The task is to find the share of P replaced by Sb at which AlGaAsP (R3m) has a lattice parameter b of 4.012 Å, within 0.010 Å. Calculations with PET-OMAD-S, run in UPET, provide the answer. The available runs cover 0, 33.3, 66.7 and 100 % and nothing in between.

At 66.7 %, the first calculation yields 4.087 Å. The value is above the target. One point gives no direction, so we try 33.3 % next and get 4.009 Å.

The value meets the target of 4.012 Å within the tolerance. The search is complete after two runs. To hit 4.012 Å exactly, interpolation between the runs suggests a setting of about 34.6 %.